The search looks among 10 crystals of space group P-3m1 for one with a Young's modulus of 422 GPa, within 20 GPa. Each candidate is calculated in turn with LDA in GPAW. The following table shows the mean nearest-neighbour distance for each candidate, taken from earlier calculations.

| candidate | mean nearest-neighbour distance (Å) |
|---|---|
| BaCa2Bi2 | 3.2256 |
| TaMoC2 | 2.2000 |
| HfTaC2 | 2.2692 |
| TaNbC2 | 2.2420 |
| BaCa2Sb2 | 3.1711 |
| Y3C2Br | 2.5131 |
| BaMg2Bi2 | 3.0353 |
| CdPb2Se3 | 2.9021 |
| Cd2SnS3 | 2.7051 |
| Ta2NbC3 | 2.1994 |

The search was guided by earlier results for crystals of space group P-3m1. In these, the Young's modulus is mostly lower where the mean nearest-neighbour distance is larger.

The search starts with Ta2NbC3. The result is 571 GPa.

The result is too high. The next crystal, Y3C2Br, has a larger mean nearest-neighbour distance of 2.5131 Å. It yields 148 GPa.

A straight line through the two latest results points to a mean nearest-neighbour distance near 2.3099 Å. HfTaC2 has a mean nearest-neighbour distance of 2.2692 Å, the closest among those left. The result is 432 GPa.

This is the crystal that was looked for. No further crystals were checked.